# Picking one of the crystals of three elements by its transverse speed of sound

The task: among 13 crystals of three elements, find one whose transverse speed of sound is 1.433 km/s, within 0.070 km/s. We run SevenNet-l3i5 in SevenNet for one crystal at a time.

For each candidate we already know the mean atomic mass. The table lists it.

```
candidate,structure,mean atomic mass (u)
Zn3CdO4,Pm-3m,46.6
FeRhSi,P-62m,62.3
NaAlO2,R-3m,20.5
YInN2,I4_1/amd,57.9
RuBiO3,R3m,71.6
Ti3Co8W,R3m,66.6
PdPtSi,Pm,109.9
Ti3Co8Mo,R3m,59.3
NbGeC2,P3m1,47.4
Mg2SnS3,Immm,43.9
CrW7N8,P3m1,90.7
Cd2Ru2O7,Fd-3m,49.0
FeCo3Ge,Cmcm,61.1
```

Earlier results give us a rule of thumb for crystals of three elements. When the mean atomic mass is higher, the transverse speed of sound is mostly lower. This guides which candidate we try.

First candidate: Ti3Co8Mo. Its transverse speed of sound is 3.116 km/s. The result is too high. We move to a higher mean atomic mass and take PdPtSi (109.9 u). It gives 1.470 km/s. It meets the target within the tolerance. We have found our crystal.